The question considered here is which biaxial strain in the (001) plane gives YAlO3 (Imma) a minimum direct gap of 4.28 eV, to within 0.01 eV. It is answered with PBE calculations carried out in VASP. These calculations start from structures that had already been relaxed with PBEsol. The set of settings at which calculations were possible is limited to -2, -1, 0, +1 and +2 %.

A first run is made at +2 %, giving 4.51 eV. A value that is too high at an extreme setting leaves only one direction open. Accordingly, +1 % was examined next, and it gave 4.48 eV. The change was in the right direction but insufficient. Continuing in the same direction, a calculation at 0 % gives 4.43 eV. A straight line through the last two results reaches the target at about -3.0 %. The nearest available setting is -2 %, which gives 4.29 eV. The result is therefore within the tolerance, and the search concludes.